This search asks at which share of S replaced by Se ZrSn2S6 (single layer) reaches an effective electron mass of 0.595 mₑ, within 0.007 mₑ. VASP with PBEsol supplies the values. The available runs use 0, 16.7, 50 and 83.3 %, and nothing lies in between.

We start at 83.3 % and obtain 0.482 mₑ. The search starts at the end of the available range, but the value there is too low. As a result, every remaining candidate lies on one side, and 16.7 % comes next. It yields 0.595 mₑ. The result falls within the tolerance, which completes the search.